LDA calculations in VASP 6.6.1 are run on 16 crystals that contain aluminium, one at a time, until one shows a volume per atom of 8.8 Å³ within 0.7 Å³.

The mean atomic mass of each candidate is known in advance and given below.

| candidate | structure | mean atomic mass (u) |
|---|---|---|
| AlIn3As4 | Cm | 83.89 |
| Cs2NaAlF6 | Fm-3m | 42.98 |
| AlB3AsN3 | P3m1 | 22.04 |
| Al3SbP2 | P3m1 | 44.11 |
| YAlN2 | P3m1 | 35.98 |
| AlIn4Sb2P3 | Cm | 82.27 |
| SmAlGe | I4_1md | 83.32 |
| AlGa5AsP5 | Cm | 50.45 |
| Al2Ru3 | P-6m2 | 71.43 |
| AlFeCo2 | Heusler | 50.17 |
| Al3Ga5Sb3As2N3 | P3m1 | 61.67 |
| Al2CoNi | P4/mmm | 42.90 |
| Al3BSb4 | R3m | 72.35 |
| Al2In2Sb3As | R3m | 90.48 |
| Hf2Al3Ni | R-3m | 82.77 |
| AlInCdO4 | R3m | 45.46 |

Earlier results for crystals that contain aluminium show that those with a higher mean atomic mass mostly have a larger volume per atom. This guides the choice.

YAlN2 is calculated first and gives 13.8 Å³. The result lies above the target. A crystal with a lower mean atomic mass comes next, AlB3AsN3 (22.04 u), and gives 8.6 Å³. This crystal is the one that was looked for, so the search ends after two runs.